The question considered here is which thickness of a film with (100) faces gives Sc2AlIn2N5 (C2/m) a work function of 4.821 eV, to within 0.005 eV. It is answered with PBEsol calculations carried out in SIESTA 5.4.2. These calculations start from structures that had already been relaxed with r2SCAN. The set of settings at which calculations were possible is limited to 4.6, 9.1, 13.7 and 18.3 Å.

At 18.3 Å, the initial run yields 4.863 eV. A value that is too high at an extreme setting leaves only one direction open. Accordingly, 13.7 Å was examined next, and it gave 4.833 eV. The change was in the right direction but insufficient. Continuing in the same direction, a calculation at 9.1 Å gives 4.821 eV. This value meets the target of 4.821 eV within the tolerance, so no further runs are required.